## Target density of BiSb3Te6 (R3m): determination of the biaxial strain in the (0001) plane

The biaxial strain in the (0001) plane is sought at which BiSb3Te6 (R3m) has a density of 6.968 g/cm³ within 0.020 g/cm³. Each run is a PBE+D3(BJ) calculation in Quantum ESPRESSO. Runs can be performed at -4.5, -3, -1.5 and 0 % and at no other setting.

First run: -3 %, with 7.176 g/cm³.
With the value too high and given that stretching a crystal usually lowers its density, the next run uses 0 %. It gives 6.967 g/cm³.
The target 6.968 g/cm³ is met within the tolerance, which ends the search after two runs.